Our aim was to tune the shear strain between [001] and [010] until the mean nearest-neighbour distance of VCoSi (Pnma) came within 0.001 Å of 2.304 Å. All runs were done in the unnamed code with PBEsol. The calculations could be done at 0, +1.12, +2.25 and +3.38 % only.

At 0 %, the result is 2.310 Å.
The value from the first run, at the extreme setting, was too high. With only one direction left to go, we moved on to +1.12 %. This run gave 2.304 Å.
That lies within the tolerance of the target, so no more runs are needed.